This section searches for the biaxial strain in the (0001) plane that brings the volume per atom of CuAg5Sn6 (P-3m1) to 21.728 Å³, to within 0.030 Å³, using PBE+D3(BJ) calculations in VASP. Calculations can be run only at the settings -1.5, -1, -0.5 and 0 %, so the answer has to be taken from among these values.

The first run, at −1.5 %, gives 21.555 Å³. It is known that stretching a crystal usually gives it more volume. As the value obtained so far is too low, the search moves to −1 %, and the result there is 21.679 Å³. The result approached the target but fell short, so the search continues at 0 %, which gives 21.951 Å³. The target lies between the results at −1 % and 0 %, so the next run is at −0.5 %, between them. It gives 21.811 Å³. Neither of the adjacent settings −1 % and −0.5 % gives a result within the tolerance, although the target of 21.728 Å³ lies between them. The nearer one is −1 %, with 21.679 Å³. If the result varied linearly between them, the target would be reached at about −0.81 %.